Goal: an effective electron mass of 0.382 mₑ, within 0.008 mₑ. Candidates: 8 crystals of space group Im-3m that contain fluorine. Method: PBEsol in VASP, one candidate per run.

Earlier calculations provide the band gap. The table shows it for each candidate.

| candidate | band gap (eV) |
|---|---|
| Al3GaF12 | 6.126 |
| Cs4Sn3PbF12 | 1.544 |
| Cs3RbF4 | 6.051 |
| Cs4SnPb3F12 | 2.117 |
| Y3AlF12 | 6.736 |
| AlGa3F12 | 4.481 |
| Li3AgF4 | 1.746 |
| YAl3F12 | 7.120 |

Among crystals of space group Im-3m that contain fluorine, earlier results link band gap and effective electron mass. A larger band gap mostly means a larger effective electron mass. We pick candidates on that basis.

The first candidate is Y3AlF12. Its effective electron mass comes out as 0.619 mₑ. That is too high. So a crystal with a smaller band gap is next: Cs4Sn3PbF12, with 1.544 eV. It gives 0.347 mₑ. A straight line through the last two results puts the target at a band gap of about 2.212 eV. Of those left, Cs4SnPb3F12 comes nearest, with 2.117 eV. It gives 0.387 mₑ. This crystal fits. The search stops here.